## Selecting from crystals of three elements by effective hole mass

Among 12 crystals of three elements, the aim is an effective hole mass of 0.52 mₑ within 0.09 mₑ. Candidates are calculated one after another with LAK in VASP.

Known values of band gap, from earlier calculations, are collected in the table below for all candidates.

```
candidate  structure  band gap (eV)
SrMgS2          R-3m            3.4
LaTaO4         P-4m2            2.6
ZrTiO4        P2_1/c            2.6
Mg3Te2Se        Immm            1.0
In2BN3          P3m1            0.6
Na3SbS4        I-43m            2.7
BaMg2Sb2       P-3m1            1.3
SrZrO3           R3m            4.1
Si2Ge3Sn          Cc            0.9
Al5AsP4        I-4m2            2.3
Sc3AlN4        P-43m            3.0
GePbC2         P-4m2            0.4
```

For crystals of three elements, earlier results point to a trend: a larger band gap mostly comes with a larger effective hole mass. The choice of candidates follows it.

1. A first calculation, for SrZrO3, yields an effective hole mass of 1.40 mₑ.
2. Too high. Moving to a smaller band gap, the next choice is SrMgS2 (3.4 eV), which yields 0.55 mₑ.

Since the result falls within the tolerance of the target, this crystal is the answer and the search ends.